# Finding the biaxial strain in the (100) plane that gives GeSnSb4Te8 (C2/m) a target mean nearest-neighbour distance

At which biaxial strain in the (100) plane does the mean nearest-neighbour distance of GeSnSb4Te8 (C2/m) come to 2.990 Å, within 0.001 Å? We answer this with PBE calculations in GPAW 26.7.0. Runs are available at -2.4, -1.6, -0.8 and 0 % and at no other setting.

The search begins at -0.8 %, which gives 2.984 Å.

It is known that stretching a crystal usually moves its atoms apart. As the present result is too low, the search continues with 0 % and finds 2.990 Å. With this the search reaches 2.990 Å within the tolerance and stops.